Here the share of Ge replaced by Si is varied until the transverse speed of sound of Mg2Ge (antifluorite) comes to 3.815 km/s, allowing 0.060 km/s either way. Each run is a PET-MAD-S 1.6 calculation in UPET 0.3.1. Of all the settings one might want, only 0, 25, 50, 75 and 100 % can actually be computed.

A first run at 25 % comes out at 4.053 km/s. Too high so far. To see which way the value moves, a second run at 0 % is needed, and it gives 3.829 km/s. This result is close enough to 3.815 km/s, and the search ends after two runs.